Which of 8 crystals that contain indium has a minimum direct gap of 5.25 eV, to within 0.10 eV? We calculate the minimum direct gap for one candidate at a time, using HSE06@PBE in GPAW 26.7.0. Before these calculations, the structures were relaxed with PBE, a different method. The table below gives the mean atomic mass of each candidate, which is known in advance.

| candidate | structure | mean atomic mass (u) |
|---|---|---|
| Al2InSbAs2 | Imm2 | 73 |
| LaIn3B4O12 | R32 | 36 |
| Al2GaIn2P5 | Cm | 51 |
| InSbTe3 | Cc | 124 |
| Al2GaInN4 | Pmm2 | 37 |
| AlGa2InO6 | P-3m1 | 38 |
| Al2InSb3 | Imm2 | 89 |
| Y2InBN4 | Cm | 45 |

For crystals that contain indium, earlier results indicate that mean atomic mass and minimum direct gap mostly run against each other. A higher mean atomic mass tends to mean a smaller value of minimum direct gap, and we let this steer the search.

1. We start with Al2GaInN4, for which the calculation gives 2.24 eV.
2. Since the result is too low, we choose LaIn3B4O12, whose mean atomic mass of 36 u is lower. The calculation gives 5.19 eV.

This crystal is therefore the one we were looking for.